Calculations with PBEsol in VASP, one candidate at a time, are to find which of 11 single layers has an ionisation energy of 8.238 eV within 0.100 eV.

The following table gives, for each candidate, the band gap obtained in earlier calculations.

```
candidate  band gap (eV)
MnGeP2Se6          0.512
CdMoSeO6           3.343
SnSeO4             3.338
Sb2PICl2           0.956
Ga3Se2S            2.220
LiBrO4             3.359
ZnSnCl6            3.091
SnSiO3             3.723
CdSnAs2S6          1.109
GaBi3Te6           0.351
Al3BP4             1.423
```

Earlier results for single layers show that those with a larger band gap mostly have a higher ionisation energy. The choice of candidate follows this rule.

The calculation for MnGeP2Se6, taken first, yields 4.955 eV. The result is too low, which points to a larger band gap. The next candidate is therefore LiBrO4, with a band gap of 3.359 eV, and it gives 8.300 eV. With this value inside the tolerance, the search is complete after two runs.